# Solving for the biaxial strain in the (001) plane at which Ge (diamond) reaches a target bulk modulus

We seek the biaxial strain in the (001) plane at which Ge (diamond) has a bulk modulus of 71.0 GPa, within 0.6 GPa. The calculations use PBEsol in Quantum ESPRESSO. The available settings are -1.5, -0.75, 0, +0.75 and +1.5 %. No others can be used.

First run: at 0 %, the value is 67.9 GPa. Too low. A single run cannot show the direction. The next run is at -0.75 %. It yields 71.1 GPa. This is within the tolerance. The search ends.